## Identifying a crystal with a prescribed volume per atom among crystals of space group R3

We searched among 10 crystals of space group R3 for one with a volume per atom of 21.09 Å³, within 0.50 Å³, calculating the volume per atom with PBEsol in GPAW for one candidate at a time.

As a guide to the search, the table below lists the mean atomic mass of each candidate, which is already known.

```json
[
  {"candidate": "HfTiCd2O6", "mean atomic mass (u)": 55},
  {"candidate": "ZrTiCoNiO6", "mean atomic mass (u)": 35},
  {"candidate": "Sn3TeSe3S2", "mean atomic mass (u)": 87},
  {"candidate": "Li2ZrMoO6", "mean atomic mass (u)": 30},
  {"candidate": "Zn5CdO6", "mean atomic mass (u)": 45},
  {"candidate": "Ru2BiAsO6", "mean atomic mass (u)": 58},
  {"candidate": "CaTiSb2S6", "mean atomic mass (u)": 52},
  {"candidate": "AlFeBi2S6", "mean atomic mass (u)": 69},
  {"candidate": "NbCr2AlS6", "mean atomic mass (u)": 42},
  {"candidate": "Fe2SnPbO6", "mean atomic mass (u)": 53}
]
```

Since earlier results for crystals of space group R3 show that a larger volume per atom is mostly found where the mean atomic mass is higher, the search was directed accordingly.

For the first candidate, Li2ZrMoO6, we obtain a volume per atom of 10.72 Å³.

This is below the target, so we turned to a crystal with a higher mean atomic mass, namely Ru2BiAsO6 (58 u), which gives 11.53 Å³.

The value falls short of the target, and we therefore selected Sn3TeSe3S2, whose mean atomic mass of 87 u is higher. Its calculation gives 25.83 Å³.

As the value lies above the target, the search continued with AlFeBi2S6, which has a lower mean atomic mass of 69 u and gives 20.97 Å³.

With agreement within the tolerance, this crystal is the one sought, found after four runs.